Search among crystals of space group I-4 for a given band gap

Among 13 crystals of space group I-4, one with a band gap of 2.99 eV, within 0.10 eV, was sought by calculating candidates in sequence with VASP and r2SCAN. I took the structures from an earlier relaxation with PBEsol.

The mean atomic mass of each candidate is already known and is listed below.

```
candidate,mean atomic mass (u)
AlInCu2S4,49.64
AlInCu2Se4,73.10
HfSi4GeN8,33.97
Zr2HfSnO8,50.64
ZrHfTi2O8,41.12
LiCoPO4,22.98
HfSi5N8,30.78
AlGaInBiSb4,113.44
Al2CuAgSe4,67.66
HfSiGeSnO8,43.83
LiGePO4,24.93
AlInCu2Te4,97.41
AgAuRe2O8,67.10
```

Earlier results show a tendency among crystals of space group I-4: a higher mean atomic mass mostly goes with a smaller band gap. This served as a guide for the choice.

I began with AgAuRe2O8, which gave 1.38 eV. To bring the value up, I chose HfSi4GeN8, whose mean atomic mass is lower at 33.97 u. Its result was 2.93 eV. That places the crystal within the tolerance, and the search among the candidates ended there.